### Tuning the uniaxial stress of La2MgTiO6 (P2_1/c) by strain along [100] under uniaxial stress

Calculations with PBEsol in VASP 6.6.1 were used to locate the strain along [100] under uniaxial stress at which the uniaxial stress of La2MgTiO6 (P2_1/c) came to 3.570 GPa, within 0.300 GPa. Only the settings -1.6, -0.8, +0.8 and +1.6 % were available for the calculations.

We started at -0.8 % and obtained -1.721 GPa.

Because more stretching needs more tensile stress and the last result was too low, the search proceeded to +1.6 %. This run gave 3.527 GPa.

The target of 3.570 GPa was thus met within the tolerance, and no further runs were made.